So for CrReS6 (P4/m), we're looking for the pressure where the lattice parameter a comes out at 5.718 Å, within 0.010 Å. The runs are r2SCAN, done in the unnamed plane-wave code. The choices are 0, 5, 10 and 20 GPa. Those are the only settings we can run.

The first run is at 0 GPa, and it gives 5.867 Å.
So far the value is too high. We know that pressure usually shortens the lattice parameters. So the next setting is 5 GPa. It gives 5.789 Å.
Put a straight line through those two points. The target sits at roughly 9.6 GPa. We run 10 GPa, the nearest setting, and get 5.724 Å.
That is close enough to 5.718 Å. The search is done after three runs.